### Searching crystals that contain titanium for a chosen formation energy

Among 15 crystals that contain titanium, one with a formation energy of -3.434 eV/atom within 0.100 eV/atom is the goal. We compute the formation energy candidate by candidate with LDA in VASP 6.6.1.

The known mean atomic mass of the candidates is collected in the following table.

```
candidate      structure  mean atomic mass (u)
Ti2VMoSi8         P4/mmm                    39
Ti2CuAu             P4mm                    89
ZrTiGe2             Pmma                    71
BaSrTiSnO6        P4/mmm                    49
KLaTi2O6          P4/mmm                    37
HfTiOs2As2          Amm2                   126
TiW3              P4/mmm                   150
SrHfTiPbO6           I-4                    62
Sr2TiTaO6         P4/mmm                    50
TiPdRuSi6           P3m1                    47
TiWO5               Amm2                    45
TiTaGe2             Amm2                    94
TiWC               I-4m2                    81
HfTiGe2            P-6m2                    93
Sr4ZrTiMn2O12     I4/mmm                    40
```

The choice follows a trend from earlier results for crystals that contain titanium: those with a higher mean atomic mass mostly have a higher formation energy. The first candidate is BaSrTiSnO6, and its formation energy is -3.076 eV/atom. Too high, so we pick a crystal with a lower mean atomic mass. The choice is Sr4ZrTiMn2O12, at 40 u, which gives -3.113 eV/atom. To bring the result down, the next candidate is KLaTi2O6, whose mean atomic mass of 37 u is lower. It gives -3.497 eV/atom. This crystal fits the target of -3.434 eV/atom, and the search concludes after three runs in total.